### Screening crystals that contain phosphorus for a target volume per atom

This entry follows a search through 13 crystals that contain phosphorus for a volume per atom of 21.2 Å³, within 0.6 Å³. Each candidate is calculated in turn with PBE, using VASP 6.6.1. We already have the mean atomic mass for all candidates, as shown here:

| candidate | structure | mean atomic mass (u) |
|---|---|---|
| Al4B3P | P1 | 21.42 |
| Al3BP2 | R-3m | 25.62 |
| Ca2P | Pm | 37.04 |
| InP | rock salt | 72.90 |
| NaSi2P3 | P-3m1 | 28.68 |
| Al4B3P | Cmmm | 21.42 |
| AlGa5P6 | P31m | 46.79 |
| Ga2PN | P-4m2 | 46.11 |
| La2RuP6 | Fm-3m | 62.75 |
| As3P | P6_3/mmc | 63.93 |
| AlP | CsCl type | 28.98 |
| Ga4Sb3P | I-42m | 84.39 |
| In3P | R-3m | 93.86 |

Among crystals that contain phosphorus, a higher mean atomic mass has mostly gone with a larger volume per atom in earlier results, and the search uses that as a guide.

The first candidate is Ga4Sb3P, with a volume per atom of 27.4 Å³. The result is above the target, so the next candidate should have a lower mean atomic mass. La2RuP6, with 62.75 u, comes out at 18.5 Å³. From the last two results, a straight line suggests a mean atomic mass of roughly 69.31 u. We try InP (72.90 u), the nearest remaining, and get 21.3 Å³. So this is the crystal we were looking for.